### Finding the pressure at which AlAu2 (I4/mmm) has a desired change in volume per atom

This study addressed the pressure required for a change in volume per atom of -2.5 % in AlAu2 (I4/mmm), within 0.3 %. The change in volume per atom was calculated with PBEsol using SIESTA 5.4.2. Only the settings 4, 8, 12 and 16 GPa were available for the calculations.

At 8 GPa, the initial run resulted in -4.5 %. As the value lay below the target and its dependence on the setting was not yet known, a second point at 16 GPa was calculated. It gave -8.0 %. Drawing a straight line through the last two points gave an estimate of about 3.4 GPa. The nearest available setting was 4 GPa, which gave -2.4 %. This value fell within the tolerance, so the search was concluded after three runs.

The runs were performed in the sequence given in the following table.

```
pressure (GPa)  change in volume (%)
8                               -4.5
16                              -8.0
4                               -2.4
```